To find out at which biaxial strain in the (11-20) plane the density of Sn (P6_3/mmc) equals 5.485 g/cm³ within 0.008 g/cm³, a series of vdW-DF-cx runs was made in SIESTA. We only have calculations at -0.8, 0, +0.8 and +1.6 %, so those are the settings to choose from.

Starting at +1.6 %, we get 5.374 g/cm³. The value so far is too low. Since stretching a crystal usually lowers its density, the next setting to try is 0 %, which gives 5.490 g/cm³. That counts as a match for the target, and the search ends here after two runs. For exactly 5.485 g/cm³, interpolation between the runs suggests about +0.069 %.